The question is which share of Sn replaced by Pb brings the volume per atom of LaSn3 (Cu3Au type) to 30.947 Å³, within 0.100 Å³. Calculations with PBE in Quantum ESPRESSO 7.5 answer it. The set of possible settings is limited to 0, 33.3, 66.7 and 100 %.

The search starts at 33.3 %. The result is 28.973 Å³. The value is too low, and one run gives no direction. So the next run is at 66.7 %. It gives 29.947 Å³. The direction was right, the step too short. So the search continues to 100 %. The result is 30.878 Å³. This run, at 100 %, hits the target with 30.878 Å³.

The table lists every run described above, in the order made.

```
share replaced (%)  volume per atom (Å³)
33.3                              28.973
66.7                              29.947
100                               30.878
```